**Searching crystals that contain tungsten for a chosen formation energy**

We look for a crystal among 8 crystals that contain tungsten with a formation energy of -0.5663 eV/atom, to within 0.0300 eV/atom. Each candidate is calculated separately, using PBEsol in Quantum ESPRESSO 7.5. The table below lists the mean atomic mass of each candidate, which is already known.

| candidate | structure | mean atomic mass (u) |
|---|---|---|
| TaW | R-3m | 182 |
| CrWN2 | P-6m2 | 66 |
| TaW4Mo3 | Cmmm | 151 |
| Hf2W3N5 | R-3m | 98 |
| TaW2Mo | P4mm | 161 |
| WMo3Si8 | Immm | 58 |
| Zr2WMoTe16 | I422 | 125 |
| WMo2O9 | P-3m1 | 43 |

To choose the next candidate, the workflow relies on earlier results for crystals that contain tungsten: in these, a higher mean atomic mass mostly comes with a higher formation energy. The search begins with CrWN2, whose formation energy is -0.5177 eV/atom. The result is above the target. We move to a crystal with a lower mean atomic mass, WMo3Si8 at 58 u, and obtain -0.5685 eV/atom. Its result is within the tolerance, so the search stops here with this crystal as the answer.